## Matching a target shear modulus within a set of crystals that contain germanium

This search asks which of 14 crystals that contain germanium reaches a shear modulus of 44 GPa, with a tolerance of 2 GPa. The calculations use MACE-MPA-0 in MACE and treat the candidates one by one.

The formation energy of each candidate is already known from earlier calculations, and the table below lists it.

```
candidate	formation energy (eV/atom)
HfSi4Ge2C3 (I-4m2)	0.114
V2Ni6Si3Ge (P3m1)	-0.378
Si4GeC (P3m1)	0.280
SiGeS4 (I-4)	-0.484
Ti3Co3SiGe2 (P-62c)	-0.666
ZrGeO4 (Pc)	-2.622
Ge4Se3S (Pm-3m)	-0.211
Pd3PtSiGe3 (Pm)	-0.491
PdIr3SiGe (Pmma)	-0.213
CoNiRuGe6 (P3m1)	-0.134
BaGeSO2 (P4/mmm)	-1.543
Si11Ge (Pmm2)	0.004
CeNi4Ge (Cmmm)	-0.491
Si5Ge3Sn2 (R3m)	0.076
```

For crystals that contain germanium, earlier results suggest that a higher formation energy usually goes together with a lower shear modulus. This gives us a useful hint about which candidate to try next. To get started, we calculate Ge4Se3S and obtain 34 GPa. The result is too low. Following our rule, we turn to Ti3Co3SiGe2, which has a lower formation energy of -0.666 eV/atom, and obtain 73 GPa. From a linear estimate based on the last two results, the target lies at a formation energy of about -0.328 eV/atom. Among those left, V2Ni6Si3Ge is nearest (-0.378 eV/atom) and gives 35 GPa. Estimate by straight line: formation energy ≈ -0.446 eV/atom. Next SiGeS4 (-0.484 eV/atom): 16 GPa. The result for SiGeS4 has moved away from the target, against our rule of thumb, which shows that the formation energy is not all that matters. We continue the search from here. To bring the value up toward the target, we pick a crystal with a lower formation energy, namely Pd3PtSiGe3 with -0.491 eV/atom. It yields 44 GPa. Since this result falls within the tolerance, we have found the crystal that matches 44 GPa, after five runs.